Let's find which of 12 crystals that contain tungsten reaches a volume per atom of 15.173 Å³, within 0.400 Å³. The volume per atom of each candidate comes from vdW-DF-C09 in SIESTA, one at a time.

What we already know for every candidate is the mean atomic mass, listed here.

| candidate | mean atomic mass (u) |
|---|---|
| RhW (CsCl type) | 143.38 |
| WSe2 (P6_3/mmc) | 113.93 |
| WC (R3m) | 97.93 |
| WAsI (Pm) | 128.55 |
| VWC2 (Pmm2) | 64.70 |
| WMoSe4 (P3m1) | 99.28 |
| WO2 (P2_1/c) | 71.95 |
| TaW2 (Fmmm) | 182.88 |
| WP (WC type) | 107.41 |
| Sr3CaZn2W2O12 (P1) | 49.67 |
| WO3 (P6/mmm) | 57.96 |
| ZrWMo (Imma) | 123.67 |

Earlier results for crystals that contain tungsten show that those with a higher mean atomic mass mostly have a larger volume per atom. That gives us a way to choose the next candidate.

So we try TaW2 first, and the volume per atom is 16.352 Å³. The result is above the target, so we pick a crystal with a lower mean atomic mass, namely RhW at 143.38 u, and get 15.009 Å³. So this crystal is the match, and the search ends after two runs.